Crystals that contain zirconium screened for a given bulk modulus

This search looked among 10 crystals that contain zirconium for one with a bulk modulus of 115.7 GPa, within 6.0 GPa, calculating one candidate after another with MACE-MPA-0 in MACE. For each candidate the volume per atom was known from earlier calculations, as listed in the following table.

| candidate | volume per atom (Å³) |
|---|---|
| Zr2InCuAu (Cmmm) | 19.6 |
| Zr4MnAl7 (Amm2) | 17.4 |
| ZrSi3Ge2N8 (C2/m) | 10.0 |
| ZrHf3C3O (Pmmm) | 12.5 |
| ZrWO5 (P1) | 15.0 |
| BaSrZr2O6 (Fm-3m) | 15.1 |
| Zr2TiNb2N5 (R-3m) | 11.2 |
| Zr2Nb3Si2N3 (Cm) | 13.7 |
| Sr3Zr2SnO9 (P4/mmm) | 14.5 |
| YbZrSi2 (Amm2) | 19.6 |

Earlier results for crystals that contain zirconium showed that those with a larger volume per atom mostly had a lower bulk modulus. This guided the choice of candidates.

The first candidate was BaSrZr2O6, with a bulk modulus of 153.1 GPa. Being too high, the result pointed to a larger volume per atom. Zr4MnAl7 (17.4 Å³) was calculated next and gave 116.1 GPa. This one fell within the tolerance and was taken as the result of the search for 115.7 GPa.